# Biaxial strain in the (0001) plane as a means of setting the volume per atom of Zn2GeSnO6 (R3)

At which biaxial strain in the (0001) plane does the volume per atom of Zn2GeSnO6 (R3) reach 10.00 Å³, within 0.02 Å³? This was determined by rigid-ion Morse calculations in LAMMPS 22 Jul 2025. The available settings are limited to -1.6, -0.8, 0, +0.8 and +1.6 %.

The search begins at 0 %, where the result is 10.21 Å³. The result up to this point is too high. Given that stretching a crystal usually gives it more volume, the setting -0.8 % is taken next, and it gives 10.11 Å³. A linear estimate from the last two results places the target near -1.68 %, so the next run is made at -1.6 %, yielding 10.01 Å³. As this lies within the tolerance around the target value, 10.00 Å³, the search stops here after three runs.